## Matching a required Grüneisen parameter among crystals that contain rhodium

Goal: a Grüneisen parameter of 2.30, within 0.03, among 11 crystals that contain rhodium. Candidates are run singly with PET-OMAD-S in UPET.

Earlier calculations provide the following bulk moduli for the candidates.

| candidate | structure | bulk modulus (GPa) |
|---|---|---|
| YRh | CsCl type | 110 |
| TiTaRh6 | Fm-3m | 255 |
| LiRhO2 | R-3m | 121 |
| YRh3C | Pm-3m | 205 |
| Mg2AgRh | Heusler | 94 |
| TaRh | P4/mmm | 235 |
| PtRh3 | Cu3Au type | 299 |
| ScRh | CsCl type | 139 |
| ScRh3B | Pm-3m | 201 |
| LiMgRhSn | F-43m | 92 |
| InRh | CsCl type | 157 |

Among crystals that contain rhodium, a higher bulk modulus has mostly gone with a larger Grüneisen parameter in earlier results. The search uses this to choose candidates.

First run: LiRhO2, giving 1.37.

To raise the value, PtRh3 (bulk modulus 299 GPa, so higher) is tried: 2.46.

Estimating linearly, the target corresponds to a bulk modulus of about 273 GPa. TiTaRh6, at 255 GPa, is run next and gives 2.29.

TiTaRh6 gives 2.29, which meets 2.30. Total: three runs.